**Volume per atom of Zn4TeSe3 (P-43m) as a function of share of Se replaced by O**

At what share of Se replaced by O does the volume per atom of Zn4TeSe3 (P-43m) reach 21.378 Å³, within 0.500 Å³? Calculations with PBE in GPAW answer this. For this search, the available settings are 0, 33.3, 66.7 and 100 %. Values in between cannot be calculated.

Run one is at 100 %. It yields 15.702 Å³.
At the end of the range, the first run gave a value that is too low. That leaves settings on one side only. Next is 66.7 %, which gives 18.368 Å³.
The linear estimate from the last two runs is 29 %. Nearest to that is 33.3 %, which gives 21.533 Å³.
That is close enough to 21.378 Å³. The search stops after three runs.